### Adjusting the lattice parameter c of ZnGe4S5 (I4/mmm) by pressure

This section describes a search for the pressure that brings the lattice parameter c of ZnGe4S5 (I4/mmm) to 25.599 Å, within 0.030 Å. All runs use PBEsol in VASP 6.6.1. Runs can be carried out at 0, 2, 4 and 6 GPa only.

The search begins at 0 GPa, where the result is 26.245 Å. The present value is too high. As pressure usually shortens the lattice parameters, the appropriate next setting is 4 GPa. The calculation at this setting gives 25.783 Å. On a linear estimate from the last two runs, the target lies near 5.6 GPa. The closest setting available is 6 GPa, and the result there is 25.599 Å. The deviation from 25.599 Å is within the tolerance. The search is therefore complete after three runs.